For TiSn3Se2S6 (C2), where does the band gap hit 0.52 eV, to within 0.01 eV, as we vary the biaxial strain in the (100) plane? We find out with r2SCAN in VASP. We're limited here, because the only settings available for a run are -1.6, -0.8, 0, +0.8 and +1.6 %.

Our opening run at 0 % yields 0.50 eV. The value falls short, and with only one point we don't know which way to go. A second run at -0.8 % gives 0.48 eV. Following a straight line through the last two results lands us near +0.80 %. Running at the closest setting, +0.8 %, we get 0.52 eV. That result is within the tolerance, and the search ends.